Worked example: tuning the strain normal to the plane of Zn2Cd2SeS3 (P3m1) through the biaxial strain in the (0001) plane

For Zn2Cd2SeS3 (P3m1), we look for the biaxial strain in the (0001) plane at which the strain normal to the plane comes to 2.072 %, allowing a deviation of 0.200 %. Each run uses PBEsol in VASP. Calculations are available only at the following settings: -3, -1.5, +1.5 and +3 %.

We begin at +3 % and obtain -2.193 %. Physics tells us that a crystal that is stretched in a plane usually gets thinner across it. With the current value too low, the search moves to +1.5 %, which gives -1.091 %. Fitting a straight line to the last two results puts the target at roughly -2.8 %. Running at -3 %, the nearest setting, gives 2.183 %. We have reached the target of 2.072 % within the tolerance, so we stop.